Using VASP and PBEsol, we sought the pressure at which the minimum optical phonon frequency of GaN (wurtzite) comes to 136.2 cm⁻¹, with a tolerance of 0.4 cm⁻¹. No setting other than 0, 4, 8 and 16 GPa can be run.

First result: 137.9 cm⁻¹, at 0 GPa. With the first run at an extreme setting and its value too high, the search can only continue to one side. 8 GPa gives 134.2 cm⁻¹. A linear estimate from the last two runs puts the target at about 3.7 GPa, so we run the closest setting, 4 GPa, and get 136.2 cm⁻¹. That matches 136.2 cm⁻¹ within tolerance, so the search stops here, after three runs.

The runs described above, in sequence:

\begin{tabular}{lr}
\hline
pressure (GPa) & min. optical phonon at Γ (cm⁻¹) \\
\hline
0 & 137.9 \\
8 & 134.2 \\
4 & 136.2 \\
\hline
\end{tabular}